For C (diamond), where does the density hit 3.436 g/cm³, to within 0.020 g/cm³, as we vary the biaxial strain in the (001) plane? We find out with non-SCC DFTB in DFTB+. Now, runs can be done at -3, -1.5, 0, +1.5 and +3 %, but not at any other setting.

We start at −1.5 %, which gives 3.601 g/cm³. The value so far is too high, and since stretching a crystal usually lowers its density, the next setting to try is 0 %, which gives 3.511 g/cm³. A straight line through the last two runs reaches the target at about +1.3 %. The nearest setting we can use is +1.5 %, and it gives 3.423 g/cm³. At +1.5 % the result is 3.423 g/cm³, close enough to 3.436 g/cm³, and the search ends after three runs.